Calculations with r2SCAN in the unnamed code are used to find, among 15 crystals that contain oxygen, one with an electronic permittivity of 5.66 within 0.10. Each calculation treats a single candidate.

The following table lists the candidates together with their band gap, taken from earlier calculations.

```json
[
  {"candidate": "Sc2SiGeO7 (Cm)", "band gap (eV)": 5.0},
  {"candidate": "LaClO (P4/nmm)", "band gap (eV)": 4.6},
  {"candidate": "ZnAlNO (Pmc2_1)", "band gap (eV)": 2.5},
  {"candidate": "Sc2GaInO6 (R3)", "band gap (eV)": 4.0},
  {"candidate": "La2O3 (P-3m1)", "band gap (eV)": 4.2},
  {"candidate": "Ge2N2O (Cmc2_1)", "band gap (eV)": 3.4},
  {"candidate": "HfTiO4 (I-4m2)", "band gap (eV)": 2.6},
  {"candidate": "In2Ge2O7 (C2/m)", "band gap (eV)": 2.7},
  {"candidate": "Li8S3O (Pm-3m)", "band gap (eV)": 3.6},
  {"candidate": "ThO2 (Pnma)", "band gap (eV)": 4.0},
  {"candidate": "Na2SO4 (Fddd)", "band gap (eV)": 5.9},
  {"candidate": "CeO2 (rutile)", "band gap (eV)": 2.3},
  {"candidate": "SiGe3N4O2 (P1)", "band gap (eV)": 3.9},
  {"candidate": "TaAgO3 (cubic perovskite)", "band gap (eV)": 2.4},
  {"candidate": "NaHO (P2_1/m)", "band gap (eV)": 3.7}
]
```

Within crystals that contain oxygen, those with a larger band gap have in earlier results mostly shown a lower electronic permittivity. The next candidate is chosen with this in mind.

The search begins with Sc2SiGeO7. Its electronic permittivity is 3.45. Too low a result calls for a smaller band gap. The candidate HfTiO4, at 2.6 eV, gives 4.94. The value lies below the target. Choosing a smaller band gap, the next candidate is CeO2 at 2.3 eV, giving 5.68. This is the crystal that was looked for, and the search stops here.